Target: an in-plane stress of -0.8 GPa for SnPb4Se3S2 (R-3m), with a tolerance of 0.2 GPa. We vary the biaxial strain in the (0001) plane and calculate each case with PBEsol in VASP 6.6.1. Any run has to use one of -2, -1, +1 and +2 %. Settings in between are not available.

We start at +2 % and get 1.5 GPa. We are too high at the moment. We know that more stretching needs more tensile stress. That points to +1 %, which gives 0.8 GPa. A straight line through the last two runs reaches the target at about -1.3 %. The nearest available setting is -1 %, and it gives -0.8 GPa. That lands within the tolerance around the target -0.8 GPa, and we stop.